Calculations with r2SCAN in the unnamed code are used to find the biaxial strain in the (11-20) plane at which the static permittivity of Zn2SiSnO6 (R3) matches 19.4, with a tolerance of 0.2. Runs were possible at 0, +1.2, +2.4 and +3.6 % only, and the discussion below is confined to these settings.

As a starting point, the calculation at 0 % gives 17.2. The value obtained at the extreme setting used first is too low. This leaves only the settings on one side to be examined, beginning with +2.4 %, for which the calculation gives 19.3. With this result, the target of 19.4 is met within the tolerance, and the search concludes after two runs.